### Selecting one of the films with (110) faces that contain silicon by its work function

Among 9 films with (110) faces that contain silicon, one is sought whose work function lies within 0.1 eV of 3.2 eV. Each candidate is calculated in turn with LDA in VASP. The mean nearest-neighbour distance of each candidate is known from earlier calculations and is listed below.

\begin{tabular}{lrrr}
\hline
candidate & crystal structure & film & mean nearest-neighbour distance (Å) \\
\hline
SrSi2(110) & I4\_1/amd & 4.6 Å & 2.579 \\
MnCo2Si(110) & Heusler & 3.9 Å & 2.325 \\
NiPtSi2(110) & P4mm & 4.6 Å & 2.322 \\
Co2NiSi6(110) & Immm & 12.2 Å & 2.272 \\
TiTaSi4(110) & F222 & 4.1 Å & 2.490 \\
WSiGe(110) & I4mm & 11.6 Å & 2.544 \\
CoNiSiSn(110) & P4mm & 6.8 Å & 2.314 \\
MoSiGe(110) & I4mm & 9.1 Å & 2.542 \\
FeCoRuSi(110) & F-43m & 8.0 Å & 2.391 \\
\hline
\end{tabular}

Among films with (110) faces that contain silicon, earlier calculations indicate that a larger mean nearest-neighbour distance usually goes with a smaller work function, and the search is guided accordingly. Candidate 1: FeCoRuSi(110). Result: 5.1 eV. The result exceeds the target. The next candidate therefore has a larger mean nearest-neighbour distance: SrSi2(110) (2.579 Å), which gives 3.2 eV. The result matches the target of 3.2 eV, so this crystal is the one looked for, found after two runs.